**What strain along [010] under uniaxial stress gives Al2In2As3P (Cm) the wanted band gap**

Target for Al2In2As3P (Cm): a band gap of 0.788 eV, within 0.005 eV. I vary the strain along [010] under uniaxial stress and calculate each setting with PBEsol in GPAW 26.7.0. My calculations are restricted to -2.4, -1.6, -0.8 and 0 %, so the answer has to come from those runs.

I start at 0 %, which gives 0.820 eV.

With the first run at an end of the range and its value too high, only settings on one side remain. I tried −0.8 % and got 0.790 eV.

That is inside the tolerance, and I need no further runs.